### Degree of spin polarisation near the Fermi level of crystals of two elements: selection of a candidate

The degree of spin polarisation near the Fermi level of 10 crystals of two elements is calculated one candidate after another with PBE in Quantum ESPRESSO, until one is within 2.0 % of 24.1 %.

The table below lists the volume per atom of each candidate, taken from earlier calculations.

| candidate | volume per atom (Å³) |
|---|---|
| Co7Cu (Cmm2) | 10.98 |
| AlFe3 (Fm-3m) | 11.83 |
| Fe2O3 (R-3c) | 8.77 |
| Ni3Ag (Fm-3m) | 12.64 |
| Ru2Ge3 (I4/mmm) | 14.87 |
| CoO (P4_2/mmc) | 9.66 |
| Al3Co (R-3m) | 14.35 |
| NiRh7 (Im-3m) | 14.16 |
| NiCu (P4/nmm) | 11.36 |
| Co2Cu (I4/mcm) | 11.90 |

For crystals of two elements, earlier results indicate that the degree of spin polarisation near the Fermi level is mostly lower when the volume per atom is larger. This rule guided the next choice.

1. For the first candidate, AlFe3, the result is 51.7 %.
2. Too high a value calls for a larger volume per atom. The next candidate, NiRh7 with 14.16 Å³, gives 26.7 %.
3. From the last two results, a linear estimate gives roughly 14.40 Å³ for the volume per atom. The candidate left that comes nearest is Al3Co (14.35 Å³). It gives 23.1 %.

With this result the search is complete: this crystal is the one required.